Finding a crystal with a wanted lattice thermal conductivity at 300 K among crystals of space group Imm2

We want to find, among 10 crystals of space group Imm2, one with a lattice thermal conductivity at 300 K of 19.2 W/(m K) give or take 1.0 W/(m K). Each candidate is calculated in turn using VASP with PBEsol. Each candidate's transverse speed of sound is known from previous calculations and is listed below.

```
candidate,transverse speed of sound (km/s)
AlGa2P2N,3.9
Zn2HgSe2S,1.9
Al2InP3,3.5
ZnCdHgTe3,1.6
Al2InSbP2,2.9
MgCd2S3,2.1
Cd3Te2Se,1.6
ZnCd2S3,2.2
Al2InAs3,2.8
Al3AsPN,3.9
```

Previous results for crystals of space group Imm2 show lattice thermal conductivity at 300 K mostly increasing with transverse speed of sound, so the candidates are chosen with that in mind.

For AlGa2P2N, the first candidate, we get 27.3 W/(m K). The result is above the target. Next is Al2InSbP2, whose transverse speed of sound is lower at 2.9 km/s, and it comes out at 19.1 W/(m K). Since the value is within the tolerance, this is the crystal the search was meant to find.